The task is to find the biaxial strain in the (001) plane that brings the density of Ga2AsP (P-4m2) to 4.526 g/cm³, within 0.004 g/cm³, using PBE in VASP. Here the choice is fixed in advance: a run is possible at -0.5, 0, +0.5 and +1 % and at no other setting.

We start at 0 % and get 4.581 g/cm³.

Here is the reasoning. The value is too high, and stretching a crystal usually lowers its density. Following that, we pick +0.5 % and get 4.554 g/cm³.

A linear estimate from the last two runs points to about +1.02 %. Taking the nearest available setting, +1 %, we get 4.528 g/cm³.

So we are within the tolerance of the target and can stop here.